Calculations with PBEsol in VASP 6.6.1 are used to find which of 9 crystals of four elements has a Debye temperature of 274 K. Candidates are taken one by one, and a deviation of up to 10 K is accepted. The mean atomic mass of every candidate is known beforehand:

| candidate | mean atomic mass (u) |
|---|---|
| ZnIn2Se3S (Cm) | 80.6 |
| Mg3Zn2CdSe6 (P3m1) | 65.8 |
| Ga2InAsP2 (I-4m2) | 65.2 |
| Mg3CdTe3Se (Pmm2) | 80.9 |
| CsSn2AsBr2 (P-6m2) | 100.8 |
| Mg4ZrSnO8 (F-43m) | 31.1 |
| TiGeN2O (Cc) | 32.9 |
| ScAlIn2N4 (Pm) | 44.7 |
| Zn2GeSnN4 (Pc) | 47.3 |

Among crystals of four elements, a higher mean atomic mass mostly goes with a lower Debye temperature, according to earlier results. The search uses this as a guide.

First comes Mg3CdTe3Se, with a Debye temperature of 183 K. That is too low, so the next candidate has a lower mean atomic mass: Mg3Zn2CdSe6, with 65.8 u. It gives 229 K. The last two results, on a straight line, point to a mean atomic mass of about 51.0 u. Among those left, Zn2GeSnN4 is closest with 47.3 u. Its result is 508 K. A linear estimate through the last two points gives a mean atomic mass of about 62.8 u. The nearest candidate still untried is Ga2InAsP2, at 65.2 u, and it gives 345 K. No match was found. Judging by the results so far and the rule behind the search, the mean atomic mass of the wanted crystal should lie between 65.2 u and 65.8 u. No candidate left to try has a mean atomic mass in that interval. The closest was Mg3Zn2CdSe6, at 229 K.